To find the biaxial strain in the (001) plane that gives V2Te2O9 (Fdd2) a density of 4.88 g/cm³ within 0.02 g/cm³, I ran PBEsol calculations in VASP. Runs are possible only at -1.5, 0, +1.5 and +3 %.

The first run, at 0 %, gives 4.99 g/cm³. The value so far is too high. Since stretching a crystal usually lowers its density, the next run was +1.5 %, which gave 4.88 g/cm³. This meets the target of 4.88 g/cm³ within the tolerance, and the search stops after two runs.